Here is our question. At which strain along [110] under uniaxial stress does the band gap of Zn6SeS5 (P-4m2) reach 2.456 eV, within 0.006 eV? We answer it with r2SCAN calculations in the unnamed code. Before these calculations, the structures were relaxed. The method used for that step was PBEsol. Keep in mind that only a few settings are available. They are 0, +1.5, +3 and +4.5 %.

We begin at 0 %. The first run gives 2.533 eV. The first run sat at one end of the range of settings, and its result came out too high. That leaves settings on one side only. The next run, at +3 %, gives 2.455 eV. This value lies within the tolerance. The search ends after two runs. The runs also allow an interpolation. It puts the setting for exactly 2.456 eV at about +2.96 %.